**Setting the mean nearest-neighbour distance of FeCo9 (P-6m2) by pressure**

At what pressure does the mean nearest-neighbour distance of FeCo9 (P-6m2) come to 2.460 Å, to within 0.001 Å? I looked for it with MACE-MPA-0, run in MACE. The runs are limited to 0, 1.5, 3, 4.5 and 6 GPa.

The first run, at 0 GPa, gives 2.477 Å.

The current value is too high. The relevant fact here is that pressure usually brings the atoms closer together. Following it, the next setting is 1.5 GPa. That run gives 2.471 Å.

A linear estimate through the last two runs points to about 4.3 GPa. 4.5 GPa is the nearest setting available, and it gives 2.460 Å.

That is close enough to the target of 2.460 Å, and I stopped there.

Below are all the runs I just described, in the order they were made.

```
pressure (GPa)  mean nearest-neighbour distance (Å)
0                                             2.477
1.5                                           2.471
4.5                                           2.460
```